For TiWO4 (Pmn2_1), the task is to find the pressure at which the mean nearest-neighbour distance equals 1.927 Å to within 0.001 Å. The runs below are r2SCAN calculations done in VASP 6.6.1. Calculations are available at 0, 2, 4, 6 and 8 GPa and at no other settings.

As a starting point, we take 0 GPa. The result is 1.943 Å. At this point the value is too high. It is known that pressure usually brings the atoms closer together, so the search moves to 4 GPa. The result there is 1.935 Å. Following a straight line through the last two points, the target should lie near 8.0 GPa. So the next run is at 8 GPa, the closest setting, and gives 1.927 Å. That is close enough to 1.927 Å, and no further runs are needed.